**Biaxial strain in the (110) plane required for a target volume per atom in GaAlAs2 (P-4m2)**

For GaAlAs2 (P-4m2), the biaxial strain in the (110) plane giving a volume per atom of 22.9 Å³, within 0.1 Å³, is located through PBE+D3 calculations in CP2K. Calculations can be set up at -3, -1.5, 0, +1.5 and +3 % and at no other settings.

The first run, at 0 %, gives 23.3 Å³.

The value is too high. Since stretching a crystal usually gives it more volume, the next run uses -3 %, which gives 22.5 Å³.

From a straight line through the last two points, the target lies near -1.5 %. At -1.5 %, the nearest setting, the result is 22.9 Å³.

This is close enough to 22.9 Å³. The search is complete.